Finding the pressure that gives GeTe (R3m) the wanted band gap

At what pressure does GeTe (R3m) reach a band gap of 0.501 eV, within 0.020 eV? To find out, I run calculations with r2SCAN in GPAW 26.7.0. The setup allows runs at 0, 1, 2 and 4 GPa, with no settings in between or beyond these.

Starting at 4 GPa, the calculation gives 0.274 eV.

Only one direction is open now. The first run used the setting at the edge of the range and fell short, so the next run uses 1 GPa. Its result is 0.499 eV.

With this result inside the tolerance, the search is complete after two runs.